The goal is to find, among 10 crystals that contain tin, a crystal with a minimum direct gap of 2.7 eV. A deviation of 0.1 eV is accepted. The minimum direct gap of each candidate is computed separately with r2SCAN in VASP 6.6.1.

The table below gives the volume per atom of each candidate, taken from earlier calculations.

<table>
<tr><th>candidate</th><th>structure</th><th>volume per atom (Å³)</th></tr>
<tr><td>Ti4PdPt3Sn4</td><td>P-43m</td><td>19.755</td></tr>
<tr><td>Cs2CdSnBr2Cl4</td><td>I4/mmm</td><td>33.446</td></tr>
<tr><td>NbSn2BiO6</td><td>Amm2</td><td>16.581</td></tr>
<tr><td>Cd2GeSn2O8</td><td>C2/m</td><td>13.716</td></tr>
<tr><td>Si2GeSnO8</td><td>C2/m</td><td>9.193</td></tr>
<tr><td>SrZr2SnO6</td><td>P4/mmm</td><td>14.294</td></tr>
<tr><td>Si3Ge4Sn</td><td>P-43m</td><td>23.069</td></tr>
<tr><td>Ge4SnTe4Se</td><td>Cm</td><td>28.119</td></tr>
<tr><td>Tl2SnAs2S6</td><td>P-3</td><td>25.932</td></tr>
<tr><td>ZrHfSnO6</td><td>P3m1</td><td>10.861</td></tr>
</table>

Earlier results indicate a rule for crystals that contain tin. Those with a larger volume per atom mostly show a smaller minimum direct gap. The search relies on this rule.

We start with ZrHfSnO6. The calculation gives 3.6 eV. The value is above the target. The next candidate needs a larger volume per atom. NbSn2BiO6 has 16.581 Å³ and gives 2.8 eV. This crystal meets the requirement. The search ends after two runs.